We searched for the biaxial strain in the (001) plane that brings the density of TiO2 (C2/m) to 3.772 g/cm³ within 0.008 g/cm³, using LDA in SIESTA 5.4.2. No setting other than 0, +0.8, +1.6 and +2.4 % can be run.

The first run, at 0 %, gives 3.828 g/cm³.
So far the result is too high, and stretching a crystal usually lowers its density. The search therefore moves to +0.8 %, with 3.788 g/cm³.
Right direction, too short a step. Going on to +2.4 % gives 3.711 g/cm³.
The results at +0.8 % and +2.4 % enclose the target. At +1.6 %, between them, we get 3.750 g/cm³.
No setting meets the target. +0.8 % and +1.6 % are neighbouring settings whose results bracket 3.772 g/cm³, but neither is within tolerance. The closest is +0.8 %, with 3.788 g/cm³, and a straight line between the two reaches the target at about +1.14 %.